For ZrHfSn2Se8 (single layer), the strain along a shortest lattice vector under uniaxial stress is varied until the work function is 6.060 eV within 0.020 eV. Each run is an optB88-vdW calculation in CP2K. The settings open to us are limited to -2.4, -1.2, 0, +1.2 and +2.4 %.

First run at -2.4 % gives 5.996 eV. The first run used an extreme setting and gave a value that is too low, so only settings on one side remain. Next is 0 %, which gives 6.097 eV. Drawing a straight line through the last two results puts the target near -0.9 %. Next run at -1.2 %, the nearest available, gives 6.005 eV. Neither -1.2 % nor 0 % is within the tolerance, although 6.060 eV falls between their results and no available setting lies between them. Best: 0 %, 6.097 eV. Interpolating linearly gives about -0.5 %.